To find the biaxial strain in the (10-10) plane for which the volume per atom of La2Se2S (P-6m2) is 35.85 Å³ (within 0.08 Å³), I ran a series of PBE calculations in VASP 6.6.1. Only -2.4, -1.2, 0, +1.2 and +2.4 % can be used as settings.

At -2.4 %, the first calculation yields 34.27 Å³. I found the value to be too low. As stretching a crystal usually gives it more volume, the next setting to try was -1.2 %, and it gave 34.70 Å³. A straight line through the last two runs reaches the target at about +2.0 %. The nearest available setting is +2.4 %, which gives 35.89 Å³. This is within the tolerance of the target, so I stopped the search here.